The question was which of 10 crystals of space group Pa-3 had a band gap of 1.1 eV, within 0.1 eV. We calculated the band gap one candidate at a time, with WC in FLEUR. We did not relax the structures in these runs. That had been done beforehand with r2SCAN. The mean atomic mass of every candidate was already known and was listed as follows.

```
candidate  mean atomic mass (u)
SnO2                      50.24
NbO2                      41.63
MgH2                       8.77
RuO2                      44.36
IrO2                      74.74
SiO2                      20.03
ZnO2                      32.46
PdAs2                     85.42
MgTe2                     93.17
PtBi2                    204.35
```

Among crystals of space group Pa-3, earlier results showed a higher mean atomic mass mostly going with a smaller band gap, and that guided which candidate we picked.

First up was SiO2. Its band gap was 4.5 eV. It was too high, so we went for a crystal with a higher mean atomic mass. That was MgTe2, at 93.17 u, and it came out at 1.1 eV. That result met the target, and we were done after two runs.